We ask at which biaxial strain in the (10-10) plane the volume per atom of La2O3 (P-3m1) reaches 15.94 Å³, within 0.02 Å³, and answer with PBEsol calculations in VASP 6.6.1. Runs are available at -0.75, 0, +0.75 and +1.5 % and at no other setting.

The first run, at -0.75 %, gives 15.84 Å³. It is known that stretching a crystal usually gives it more volume. As the present result is too low, the search continues with 0 % and finds 15.94 Å³. The value is close enough to the target, so the search concludes after two runs.